Problem: determine the strain along [110] under uniaxial stress that gives YSc2InN4 (I-4m2) a band gap of 0.605 eV ± 0.010 eV. Method: PBEsol, as run in VASP. For this question, the available settings are -3, -2, -1 and 0 % only.

The first run, at 0 %, gives 0.667 eV.

An extreme setting was used first, and the value it produced is above the target. Because no setting lies further out, the search proceeds inward to -1 %, which gives 0.624 eV.

The direction was right, but the value is still short of the target. A run further along, at -2 %, gives 0.574 eV.

The search ends without a match. Between the neighbouring settings -2 % and -1 % the result passes the target of 0.605 eV, yet both results lie outside the tolerance. -1 % comes closest, at 0.624 eV. Linear interpolation puts the target at about -1.4 %.